Target: maximum zone-centre phonon frequency without LO shift of 114 cm⁻¹ ± 20 cm⁻¹ among 14 crystals that contain gold. Candidates are calculated one by one with vdW-DF-cx in SIESTA.

The table lists the mean atomic mass, known beforehand, for each candidate.

| candidate | structure | mean atomic mass (u) |
|---|---|---|
| LaAu3 | Fm-3m | 182.45 |
| AuBr | P4_2/ncm | 138.44 |
| Au5Sn | R32 | 183.93 |
| CaAuAs | P6_3/mmc | 103.99 |
| AgAuPd2 | C2/m | 129.42 |
| CuAuIBr | Pmm2 | 116.83 |
| LaAuO3 | cubic perovskite | 76.78 |
| LuAu | CsCl type | 185.97 |
| InAuSe2 | R3m | 117.43 |
| NaAu2 | cubic Laves | 138.98 |
| CoAuSn8 | C222 | 120.56 |
| LiMgAuSn | F-43m | 86.73 |
| Zn2Au | I4/mmm | 109.24 |
| AlAuBrN | R3m | 79.47 |

Earlier results for crystals that contain gold show that those with a higher mean atomic mass mostly have a lower maximum zone-centre phonon frequency without LO shift. This guides the choice of the next candidate.

NaAu2 is calculated first and gives 224 cm⁻¹. The result is too high. Moving to a higher mean atomic mass, LaAu3 at 182.45 u gives 146 cm⁻¹. Too high. LuAu, whose mean atomic mass is 185.97 u, is higher in mean atomic mass and gives 103 cm⁻¹. This crystal matches the target within the tolerance, which ends the search after three runs.